Calculations with r2SCAN in the unnamed plane-wave code were used to find the biaxial strain in the (100) plane at which the Fermi velocity of MnCoNiPd (Pmmm) came to 4.819 ×10⁵ m/s, to within 0.005 ×10⁵ m/s. Structural relaxation had been done beforehand with PBE. Runs were available for -3, -2, -1 and 0 %, and only for these.

The run at 0 % came first and yielded 4.713 ×10⁵ m/s. With the first run at the end of the range and its value too low, only one direction was left to search. The run at -1 % followed and returned 4.779 ×10⁵ m/s. From the last two runs, a linear estimate placed the target near -1.6 %. Since -2 % was the closest available setting, it was used, giving 4.818 ×10⁵ m/s. This lay close enough to 4.819 ×10⁵ m/s, and the search was ended after three runs.